The aim is to find the biaxial strain in the (001) plane that brings the volume per atom of SiGeSn2O8 (Immm) to 10.82 Å³ within 0.03 Å³. We calculate this with PBE in GPAW. We compute this quantity only at 0, +1, +2 and +3 %.

The first run, at 0 %, gives 10.65 Å³. The value so far is too low. Since stretching a crystal usually gives it more volume, the next run uses +1 %, which gives 10.84 Å³. The result meets the tolerance, and no further runs are needed. An interpolation between the calculated points reaches 10.82 Å³ exactly at about +0.89 %.